Let us ask at what biaxial strain in its plane the mean nearest-neighbour distance of ZrTaSe4 (single layer) equals 2.6180 Å, allowing a tolerance of 0.0009 Å. The answer comes from calculations with LDA, made in SIESTA. Only a discrete set of settings can be examined here, namely 0, +0.8, +1.6 and +3.2 %.

The first run, at +1.6 %, gives 2.6090 Å.

The value so far is too low. Since stretching a crystal usually moves its atoms apart, the next setting lies on the side that corrects this, and it is +3.2 %. It gives 2.6181 Å.

This lies within the tolerance of the target, so the search ends after two runs.